This search varies the thickness of a hydrogen-capped film with (110) faces for SiGe (zinc blende). The target is an electron affinity of 3.48 eV, give or take 0.02 eV. The calculations use PBE in GPAW. The settings available for runs are 4, 7.9, 11.9 and 15.8 Å, and no others.

We start at 15.8 Å. The result is 3.55 eV. The first run at an extreme setting gave a value that was too high. This leaves settings on one side only. We therefore try 7.9 Å. The result is 3.35 eV. Since the target falls between the results at 7.9 Å and 15.8 Å, 11.9 Å comes next. There the value is 3.49 eV. This result meets the target. The search stops after three runs.